The aim is to find, among 8 crystals that contain magnesium, one with an effective hole mass of 0.522 mₑ, within 0.020 mₑ. Candidates are calculated one at a time with vdW-DF-cx in SIESTA 5.4.2. Relaxation of the structures had been done with PBEsol in advance.

Each candidate's minimum direct gap, known from earlier calculations, is given in the following table.

| candidate | minimum direct gap (eV) |
|---|---|
| MgGeN2 (Pna2_1) | 2.86 |
| MgZnSe2 (P6_3mc) | 1.87 |
| Mg5TeS4 (I-4m2) | 2.10 |
| Mg2SiSnN4 (I-4) | 2.59 |
| MgTaNbO6 (P-42_1m) | 2.38 |
| MgZn2CdO4 (Amm2) | 0.79 |
| MgZn2CdS4 (R3m) | 1.84 |
| Mg8Se3S5 (P3m1) | 2.85 |

Guiding the choice here is a trend from earlier results for crystals that contain magnesium, in which a larger minimum direct gap mostly comes with a larger effective hole mass. MgTaNbO6 is the first candidate. Its effective hole mass is 1.903 mₑ. Since the result is too high, MgZn2CdO4 is chosen for its smaller minimum direct gap (0.79 eV). It gives 0.532 mₑ. That value lies within the tolerance, and the search among crystals ends here after two runs.